Search among crystals that contain potassium for a chosen formation energy

Which of 12 crystals that contain potassium has a formation energy of -2.3262 eV/atom, within 0.0900 eV/atom? The formation energy is calculated for one candidate at a time with MACE-MPA-0 in MACE.

Below is the volume per atom for every candidate. These values were calculated earlier.

```json
[
  {"candidate": "KSc2TaO6", "structure": "P4mm", "volume per atom (Å³)": 13.3},
  {"candidate": "K4ZnP2", "structure": "R-3m", "volume per atom (Å³)": 34.2},
  {"candidate": "K8TiPbO8", "structure": "P1", "volume per atom (Å³)": 20.7},
  {"candidate": "KBaTiNbO6", "structure": "F-43m", "volume per atom (Å³)": 13.2},
  {"candidate": "KPb2IO6", "structure": "Fm-3m", "volume per atom (Å³)": 16.0},
  {"candidate": "K2TeO3", "structure": "P-3", "volume per atom (Å³)": 21.1},
  {"candidate": "KTi2TaO6", "structure": "P4mm", "volume per atom (Å³)": 14.6},
  {"candidate": "KNaPt4Se3S3", "structure": "Cm", "volume per atom (Å³)": 24.0},
  {"candidate": "K2BiSbO6", "structure": "R3", "volume per atom (Å³)": 16.9},
  {"candidate": "K2HgSnCl6", "structure": "P4/mmm", "volume per atom (Å³)": 32.2},
  {"candidate": "KZr2AlO6", "structure": "Fm-3m", "volume per atom (Å³)": 14.7},
  {"candidate": "K2TaNbO6", "structure": "Pmm2", "volume per atom (Å³)": 13.4}
]
```

For crystals that contain potassium, the volume per atom and the formation energy mostly rise together. Earlier results show this. The choice of the next candidate follows it.

K8TiPbO8 is calculated first. It gives -1.8009 eV/atom. Above the target. The search turns to K2BiSbO6, whose volume per atom is 16.9 Å³, a smaller value. Its result is -1.5643 eV/atom. K2BiSbO6 did not behave as the rule of thumb expects. Its result went further from the target. So the volume per atom alone does not decide. Since the value is too high, we move to a smaller volume per atom and calculate KBaTiNbO6 (13.2 Å³), which yields -2.9029 eV/atom. The last two points, joined by a straight line, reach the target near a volume per atom of 14.8 Å³. KZr2AlO6 is the nearest candidate left (14.7 Å³). It gives -2.3506 eV/atom. The crystal meets the target. No further candidates are needed.